This search concerns TaMoSiC (R3m) and its Fermi velocity. The target is 3.703 ×10⁵ m/s, with a tolerance of 0.008 ×10⁵ m/s. The setting to vary is the biaxial strain in the (0001) plane, and the runs use PBEsol in CP2K 2026.2. The geometries come from an earlier relaxation with r2SCAN, a separate method. We can run calculations at the following settings only: -0.8, 0, +0.8 and +1.6 %.

We begin with a run at 0 %. This gives 3.822 ×10⁵ m/s. The first value lies above the target. One run cannot tell which way to move. A second run at +1.6 % gives 3.705 ×10⁵ m/s. This value is close enough to 3.703 ×10⁵ m/s. The search ends after two runs.